Using the unnamed code and r2SCAN+D3(BJ), we search for the pressure at which CdH6C2 (P2_1/c) reaches a density of 2.977 g/cm³ within 0.040 g/cm³. Calculations are available only at the following settings: 0, 2, 4 and 6 GPa.

We begin at 0 GPa and obtain 2.632 g/cm³.

Recall that pressure raises the density. The value so far being too low, the next run takes 4 GPa, and the result is 3.231 g/cm³.

Fitting a straight line to the last two results puts the target at roughly 2.3 GPa. Running at 2 GPa, the nearest setting, gives 2.999 g/cm³.

We have reached the target of 2.977 g/cm³ within the tolerance, so we stop.

Below, the runs just described are set out in the order they were performed.

| pressure (GPa) | density (g/cm³) |
|---|---|
| 0 | 2.632 |
| 4 | 3.231 |
| 2 | 2.999 |